Here 10 crystals that contain lithium are searched for a bulk modulus of 28.52 GPa, within 4.00 GPa, with one candidate at a time calculated by PET-OMat-S in UPET 0.3.1. Values of the mean nearest-neighbour distance for all candidates are available from earlier calculations and appear below.

```
candidate     structure  mean nearest-neighbour distance (Å)
NaLiNbO2             Cm                                 2.12
Li2Zn4NiPt         R-3m                                 2.54
BaSrLi2Bi2        P-3m1                                 3.13
Li4WO4             I4/m                                 1.93
Li4ZnIn2Co          R3m                                 2.69
Li2IrMoO6           R-3                                 1.95
NaLi2LaP2         P-3m1                                 2.69
NaLi2ZrCuSe4      P-42m                                 2.60
Li2CoRhO4          C2/m                                 2.01
Li3Al2Pd3          Pmm2                                 2.65
```

For crystals that contain lithium, earlier results indicate that the bulk modulus is mostly lower where the mean nearest-neighbour distance is larger. The search uses this as a guide. The first candidate is Li2IrMoO6, and its bulk modulus comes out as 153.72 GPa. That is too high, so a crystal with a larger mean nearest-neighbour distance comes next: BaSrLi2Bi2, whose mean nearest-neighbour distance is 3.13 Å. It gives 26.29 GPa. Since this is within the tolerance of the target value, this crystal is the one that was looked for, found after two runs.